The following runs, performed with PBEsol in VASP, seek the biaxial strain in the (11-20) plane that brings the volume per atom of TaNbVN3 (P-6) to 10.78 Å³, with a tolerance of 0.02 Å³. Calculations are available only at the following settings: 0, +1, +2 and +3 %.

Starting at +3 %, the value obtained is 10.91 Å³. So far the result is too high. It is known that stretching a crystal usually gives it more volume. The search therefore moves to +1 %, which yields 10.63 Å³. Linear estimation from the two latest results suggests a setting of about +2.1 %. The nearest one available, +2 %, returns 10.77 Å³. This value meets the target of 10.78 Å³ within the tolerance, which concludes the search.

The table that follows gathers all of the runs described above, in their original order.

| strain (%) | volume per atom (Å³) |
|---|---|
| 3 | 10.91 |
| 1 | 10.63 |
| 2 | 10.77 |